The question here is at which pressure the volume per atom of Al2O3 (R-3c) reaches 8.39 Å³, within 0.01 Å³. I answered it with PBEsol calculations in Quantum ESPRESSO 7.5. I could run the calculations only at the following settings: 0, 2, 4 and 6 GPa.

The starting point was 0 GPa, where the value came out as 8.59 Å³.

It is known that pressure lowers the volume per atom. Because the current value was too high, this pointed to 2 GPa as the next setting, and the run there gave 8.52 Å³.

A linear estimate from the last two results puts the target near 5.7 GPa. I used the closest available setting, 6 GPa, which gave 8.39 Å³.

This falls within the tolerance, and the search was complete.